## Selection from crystals that contain selenium by minimum direct gap

Which of 10 crystals that contain selenium has a minimum direct gap of 1.798 eV, within 0.060 eV? The minimum direct gap is calculated with PBEsol in GPAW, one candidate at a time. All structures were relaxed with PBE before these calculations.

The table below gives the known mean atomic mass of each candidate.

```
candidate           mean atomic mass (u)
ZnPb2Se2S (Cm)                       112
Mg2Pb4SeS5 (P3m1)                     93
Zr2HfTiSe8 (I-42m)                    87
MgCd3Te2Se2 (P3m1)                    97
SnPbTeSe (R3m)                       133
RuSe2 (Pnnm)                          86
Zr2SeO3 (Pmm2)                        52
Pb8Te3Se3S2 (Pmm2)                   146
GaPSe4 (I-4)                          69
MgZnSeS (Pmm2)                        50
```

In earlier results for crystals that contain selenium, the minimum direct gap is mostly smaller when the mean atomic mass is higher. This relation is used to select the next candidate. For Zr2HfTiSe8, the first candidate, the minimum direct gap comes out as 0.251 eV. The value lies below the target, so MgZnSeS, whose mean atomic mass is lower at 50 u, is calculated next. It gives 1.839 eV. The result agrees with the target of 1.798 eV within the tolerance. The search ends with this crystal.